The share of Se replaced by S at which the formation energy of ThSe3 (P2_1/m) reaches −1.4020 eV/atom, within 0.0200 eV/atom, is determined from rVV10 calculations performed with VASP 6.6.1. The accessible settings were limited to 0, 33.3, 50, 83.3 and 100 %, and no intermediate values were considered.

The first run, at 100 %, gives −1.6851 eV/atom. The value from the first run at an extreme setting was found to be too low, which left settings on one side only. 83.3 % was taken next and gave −1.6345 eV/atom. From a straight line through the two most recent results, the target is expected at about 7 %. At 0 %, the nearest available setting, −1.3367 eV/atom is obtained. Linear estimation based on the last two runs gives a setting of about 18 %. The run at 33.3 %, the closest available, results in −1.4497 eV/atom. No setting meets the tolerance. The neighbouring settings 0 % and 33.3 % give results either side of the target of −1.4020 eV/atom, but neither lies close enough. The nearer is 33.3 %, with −1.4497 eV/atom, and a straight line between the two results reaches −1.4020 eV/atom at about 19 %.

Every run is reported in the table below in the order in which it was made.

```
share replaced (%),formation energy (eV/atom)
100,-1.6851
83.3,-1.6345
0,-1.3367
33.3,-1.4497
```